The search covers 9 crystals that contain silicon. For each candidate, VASP calculates the minimum direct gap with r2SCAN. The target is 5.257 eV, with a tolerance of 0.100 eV. The calculations start from structures that had already been relaxed with PBEsol.

The search uses the known mean atomic mass of each candidate, given below.

```
candidate              mean atomic mass (u)
TiSiO4 (P321)                         23.32
MgSiN2 (Pna2_1)                       20.10
Ti3Si3N8 (P-6)                        24.28
Mg2SiO4 (Pnma)                        20.10
Zr2SiGeO8 (P3)                        34.26
Si2P2O (Cmc2_1)                       26.82
TiNiSi (half-Heusler)                 44.88
ZrSi3O8 (C2/m)                        25.29
HfSiSnO6 (P1)                         46.81
```

Earlier results cover crystals that contain silicon. They show that a higher mean atomic mass mostly comes with a smaller minimum direct gap. The workflow uses this to pick candidates.

The search begins with Ti3Si3N8, which gives a minimum direct gap of 2.495 eV.

The target is higher than this result. The next choice is MgSiN2, whose mean atomic mass is lower, at 20.10 u. It gives 5.168 eV.

This crystal is the one that was looked for. The search ends here.